### Finding the biaxial strain in the (001) plane that gives CuSbSe2 (Pnma) the wanted minimum direct gap

At which biaxial strain in the (001) plane does the minimum direct gap of CuSbSe2 (Pnma) reach 1.28 eV, within 0.01 eV? To answer this, we ran HSE06 calculations in VASP. The structures used here come from an earlier relaxation with r2SCAN. The available runs cover -1.5, 0, +1.5 and +3 %, and nothing in between or beyond.

A first calculation at 0 % comes out at 1.26 eV. That is too low, and one run doesn't show which way to go, so a second run follows at +1.5 %. It gives 1.23 eV. A linear estimate from the last two runs points to about −1.0 %. We use −1.5 %, the closest setting available, and get 1.28 eV. This is close enough to the target of 1.28 eV, and the search ends after three runs.